## Tuning of the minimum direct gap of Al3InO6 (R32) by biaxial strain in the (0001) plane

For Al3InO6 (R32), the biaxial strain in the (0001) plane giving a minimum direct gap of 3.905 eV within 0.020 eV is located with PBE calculations in SIESTA 5.4.2. All structures had been relaxed with PBEsol before the values were calculated. The settings available for runs are limited to -2, -1, 0, +1 and +2 %.

The first run, at 0 %, gives 3.774 eV. The value is too low. To find which way to go, a run at +1 % is made, giving 3.643 eV. Linear estimation from the last two runs gives about -1.0 %. The run is made at -1 %, the closest available, with the result 3.893 eV. With this, 3.905 eV is matched within the tolerance after three runs, and the search is closed.